Searching crystals that contain gallium for a target band gap

This record asks which of 9 crystals that contain gallium has a band gap of 7.086 eV, to within 0.100 eV. The band gap is calculated for one candidate at a time with HSE06@PBE in GPAW. Structures were taken as relaxed with LDA prior to the calculations reported here. Known values of mean atomic mass for all candidates:

```
candidate,mean atomic mass (u)
Ga2AsP (Pm),61
GaAlN2 (Pm),31
AlGaInN3 (P2_1),42
Ga3As2P (P3m1),65
AlGa3As3P (Pm),61
Al3GaO6 (R3),25
Ga2O3 (Cc),37
Nb3AlGa2N8 (Pm),40
GaInCd3SnO8 (Cm),55
```

Among crystals that contain gallium, a higher mean atomic mass has mostly gone with a smaller band gap in earlier results. The search used this as a guide.

First candidate: AlGa3As3P, 1.810 eV. The value is below the target, so Al3GaO6 is chosen for its lower mean atomic mass of 25 u. Its result is 7.057 eV. The result lies within the tolerance, which makes this the crystal being looked for.